## Searching among crystals of three elements for a wanted band gap

Calculations with PBE+D3 in GPAW are used to identify which of 14 crystals of three elements reaches a band gap of 2.8 eV, within 0.1 eV, by taking the candidates one at a time. It should be kept in mind that the geometries come from a prior relaxation with PBE.

For each candidate, the mean atomic mass is known in advance, as shown in the following table.

```
candidate          mean atomic mass (u)
In5AsP4 (Imm2)                       77
ZnCdSe2 (P3m1)                       84
MgZnS2 (Pmc2_1)                      38
In3Au4Sn (Pmm2)                     156
MgSiO3 (C2/m)                        20
LiAg3Cl4 (P-43m)                     59
AlB3N4 (P3m1)                        14
In2PN (R3m)                          69
Na4B2O5 (C2/c)                       18
Mg2ZnO3 (Immm)                       27
LiCdAg2 (Heusler)                    84
In2SbN (P3m1)                        91
Zn2SeS (Pmc2_1)                      60
In2SbAs (Pmn2_1)                    107
```

Earlier results for crystals of three elements show that those with a higher mean atomic mass mostly have a smaller band gap. This trend guides the choice of which candidate to try next.

Taking In5AsP4 first, we obtain 0.2 eV.

Since the value lies below the target, we turn to a crystal with a lower mean atomic mass, namely AlB3N4 with 14 u, and obtain 3.6 eV.

Drawing a straight line through the two latest results, we expect the target near a mean atomic mass of 29 u. The closest remaining candidate is Mg2ZnO3 (27 u), which yields 2.7 eV.

This crystal is therefore the one the search was looking for.